# Locating a target value of ionisation energy among films with (11-20) faces that contain selenium

Which of 13 films with (11-20) faces that contain selenium has an ionisation energy of 4.880 eV within 0.040 eV? To answer this, candidates were calculated one after another using LDA as implemented in CP2K 2026.2. Structural relaxation had been carried out with PBEsol before the present calculations.

For reference, the values of band gap obtained in earlier calculations are summarised below for all candidates.

| candidate | crystal structure | film | band gap (eV) |
|---|---|---|---|
| MgCdSeS(11-20) | R3m | 6.2 Å | 2.06 |
| MnHgTeSe(11-20) | P3m1 | 4.4 Å | 0.68 |
| Pb5TeSeS3(11-20) | R3m | 6.4 Å | 0.52 |
| MnCdSeS(11-20) | R3m | 3.8 Å | 0.42 |
| Zn2SeS(11-20) | R3m | 7.8 Å | 2.12 |
| Zn2Hg3Te4Se(11-20) | R3m | 6.6 Å | 1.21 |
| Sc2SeSO(11-20) | P6_3mc | 5.3 Å | 1.42 |
| ZnCd3Se4(11-20) | P3m1 | 8.4 Å | 1.60 |
| Pb5TeSe4(11-20) | R-3m | 4.4 Å | 1.35 |
| Zn4CdSe5(11-20) | R3m | 6.1 Å | 1.77 |
| Zn3Cd2SeS4(11-20) | R3m | 7.9 Å | 1.81 |
| MnZnSe2(11-20) | P3m1 | 8.1 Å | 0.60 |
| SnPb2Se3(11-20) | P-3m1 | 4.3 Å | 1.15 |

The choice of the next candidate draws on earlier results for films with (11-20) faces that contain selenium, in which a larger band gap was mostly accompanied by a higher ionisation energy.

The calculation for ZnCd3Se4(11-20), the first candidate, gives 5.927 eV. Being above the target, this result points to a smaller band gap. MnCdSeS(11-20), with 0.42 eV, was therefore calculated next and gives 4.863 eV. Its value matches the target of 4.880 eV within the tolerance, so this is the crystal being looked for.